At which strain along [1-100] under uniaxial stress does the volume per atom of Al2InP3 (P3m1) reach 23.196 Å³, within 0.010 Å³? GFN1-xTB calculations in tblite are used to find out. The accessible settings are limited to -1, 0, +1 and +2 %.

The search begins at 0 %, with a result of 23.098 Å³. The current value is too low. It is known that stretching a crystal usually gives it more volume. Accordingly, +1 % comes next and yields 23.200 Å³. The tolerance is met, and the search concludes.